Biaxial strain in the (100) plane and the volume per atom of MgZn2O3 (Cm)

This search determines the biaxial strain in the (100) plane that brings the volume per atom of MgZn2O3 (Cm) to 11.86 Å³ (tolerance 0.02 Å³). Each run is a PBEsol calculation in VASP. Runs are available only at -1.2, 0, +1.2 and +2.4 %.

Run 1 at +2.4 %: 12.09 Å³.

The current value is too high, and stretching a crystal usually gives it more volume. This points to 0 % as the next setting. It gives 11.86 Å³. The value falls inside the tolerance, and the search ends here.